This page tracks a search: what thickness of a film with (100) faces brings the electron affinity of BaClF (P4/nmm) to 0.955 eV, to within 0.002 eV? The calculations use HSE06 in Quantum ESPRESSO. We take the structures from an earlier relaxation with r2SCAN. We pick the answer from 4.4, 6.5, 8.7 and 10.9 Å, because those are the only settings we can run.

The first run, at 10.9 Å, gives 0.904 eV. We begin at the edge of the range and get a value that is too low. This leaves one direction open, so we continue with 8.7 Å and obtain 0.951 eV. The last step goes the right way but not far enough, so we continue to 4.4 Å. It gives 1.368 eV. We take 6.5 Å next, as the target lies between the values at 4.4 Å and 8.7 Å. This run gives 0.955 eV. The result falls within the tolerance, and we stop after four runs.